Drude plasma energy of Al2Au (antifluorite) as a function of pressure

For Al2Au (antifluorite), the Drude plasma energy is to be brought to 7.60 eV within 0.01 eV by choosing the pressure. Runs use PBEsol in the unnamed code. No setting other than 0, 2.5, 5, 7.5 and 10 GPa can be run.

A first run is made at 7.5 GPa. It gives 7.74 eV. That is too high, and one run does not show which way to go. A second run at 2.5 GPa gives 7.65 eV. The last two runs, joined by a straight line, point to about −0.3 GPa. The run is made at 0 GPa, the nearest setting, and gives 7.60 eV. This is close enough, and the search ends.